We screened 12 crystals of space group P4/mmm for a formation energy of −0.8030 eV/atom, within 0.1000 eV/atom, by calculating one candidate at a time with r2SCAN+rVV10 in the unnamed plane-wave code.

For all candidates, the mean atomic mass was available beforehand and is listed below.

```
candidate  mean atomic mass (u)
Al2CoCu                      44
SrHf3O6                      72
NbAlRh2                      81
Ti2AlW                       77
SrHfAl2O6                    42
SrTiAl2O6                    29
K2NiCl4                      40
SrZrAl2O6                    33
CdPd5Se                     103
IrW                         188
TaNbC2                       74
Al3Ni2Ag                     51
```

Earlier results for crystals of space group P4/mmm showed that those with a higher mean atomic mass mostly had a higher formation energy. This trend guided the choice of candidates. The first candidate was SrTiAl2O6, with a calculated formation energy of −2.9533 eV/atom. The result fell short of the target, so a candidate with a higher mean atomic mass was calculated next. For CdPd5Se, with 103 u, the result was −0.3307 eV/atom. A linear estimate from the last two results indicated a mean atomic mass of about 90 u. The nearest remaining candidate, NbAlRh2 (81 u), yielded −0.8306 eV/atom. This value fell within the tolerance, so the crystal was accepted and the search was concluded.